The task is to find which of 12 crystals of two elements has a minimum direct gap of 1.7 eV, within 0.1 eV. The minimum direct gap is calculated for one candidate at a time, with r2SCAN in GPAW. The calculations use crystal structures that had already been relaxed with another method, r2SCAN+D3(BJ).

The following list gives the known mean atomic mass for all candidates.

```
candidate  structure  mean atomic mass (u)
MnS2             P-1                  39.7
SnS2       CdI2 type                  60.9
HfSe2      CdI2 type                 112.1
SnSe2      CdI2 type                  92.2
MoO3            Ama2                  36.0
BaS2            Cmmm                  67.2
Bi2Se3          R-3m                 131.0
CrO3            Ama2                  25.0
SiH            P-3m1                  14.5
BrF3          Cmc2_1                  34.2
RuSe2           Pa-3                  86.3
WO3             Cmcm                  58.0
```

To decide which candidate to try, we rely on earlier results for crystals of two elements, in which those with a higher mean atomic mass mostly have a smaller minimum direct gap. The search starts with RuSe2, for which the result is 0.8 eV. The value is too low. A lower mean atomic mass should help, so we take WO3, whose mean atomic mass is 58.0 u, and obtain 2.1 eV. Drawing a straight line through the last two results, we expect the target near a mean atomic mass of 66.7 u. The closest remaining candidate is BaS2 (67.2 u), which yields 1.8 eV. This is the crystal we were looking for, so the search ends here after three runs.